# The share of Na replaced by Ag needed for a chosen mean nearest-neighbour distance in Na3P (ReO3 type)

For Na3P (ReO3 type), which share of Na replaced by Ag brings the mean nearest-neighbour distance to 2.72 Å, within 0.02 Å? We calculate it with PBEsol, using the unnamed code. Only 0, 22.2, 55.6, 77.8 and 100 % are possible settings for a run here.

Run one, at 77.8 %: 2.43 Å. The value falls short, but one run gives no direction. At 100 % we get 2.37 Å. The result moved away from the target, so the next run is at 55.6 %, the other way: 2.48 Å. Right direction, too short a step. At 0 %, further on, we get 2.73 Å. That is within the tolerance, so the search stops here.